Adjusting the strain along [001] under uniaxial stress to bring BaTi2PbO6 (Pmm2) to a target minimum direct gap

Search for the strain along [001] under uniaxial stress that brings the minimum direct gap of BaTi2PbO6 (Pmm2) to 2.087 eV, within 0.010 eV, using PBEsol calculations in SIESTA. Possible settings for the runs: -2, -1, 0, +1 and +2 % only.

Began at 0 % and got 2.114 eV.

That is above the target. With only one point the direction is unclear, so a second run at -2 %, giving 2.014 eV.

The last two runs, joined by a straight line, meet the target at roughly -0.5 %. Using -1 %, the nearest available, gives 2.064 eV.

The target of 2.087 eV lies between the results of the neighbouring settings -1 % and 0 %. Both fall outside tolerance, so the search stops here. -1 % is the nearer, at 2.064 eV. A straight line between them meets the target at roughly -0.5 %.